The question is at which strain along [010] under uniaxial stress the uniaxial stress of Nb12Al3In (Pmmm) reaches −1.07 GPa, within 0.30 GPa. Calculations with r2SCAN in VASP answer it. Runs are possible only at the following settings: -1.5, -0.75, +0.75 and +1.5 %.

At +1.5 %, the first run gives 2.73 GPa. The current value is too high. It is known that more stretching needs more tensile stress. The next setting is chosen on that basis. The run uses −0.75 %. It gives −1.27 GPa. This value is within the tolerance around the target of −1.07 GPa. The search is complete after two runs.